The search here runs through 11 crystals that contain indium, looking for a maximum zone-centre phonon frequency without LO shift of 412 cm⁻¹ within 20 cm⁻¹. Each candidate is calculated in turn with PBEsol, using VASP 6.6.1. Earlier calculations already give the mean nearest-neighbour distance of each candidate, as the table shows.

| candidate | mean nearest-neighbour distance (Å) |
|---|---|
| Ga4In3Sb7 (R3m) | 2.6938 |
| In4GeBi2Te (I-42m) | 2.7360 |
| In3SbP2 (Imm2) | 2.5886 |
| Sc5InN6 (P-6m2) | 2.1391 |
| InTlN2 (P3m1) | 2.1874 |
| ScAl2InN4 (P-42m) | 1.9677 |
| AlInO3 (R32) | 1.9732 |
| AlGaIn3P5 (Imm2) | 2.4436 |
| In2AsP (R-3m) | 2.7578 |
| AlGaInSb3 (Cm) | 2.6796 |
| InNiBi (half-Heusler) | 2.7465 |

A useful pattern holds for crystals that contain indium in earlier results: a larger mean nearest-neighbour distance mostly comes with a lower maximum zone-centre phonon frequency without LO shift.

To begin, InTlN2 is calculated. Its maximum zone-centre phonon frequency without LO shift is 550 cm⁻¹. Above the target, then. Next in line is In3SbP2, chosen for its larger mean nearest-neighbour distance of 2.5886 Å, and it gives 315 cm⁻¹. Going by a straight line through the last two results, the target should sit at a mean nearest-neighbour distance of about 2.4230 Å. Next comes AlGaIn3P5 (2.4436 Å), giving 419 cm⁻¹. This is the crystal the search was looking for, found after three runs.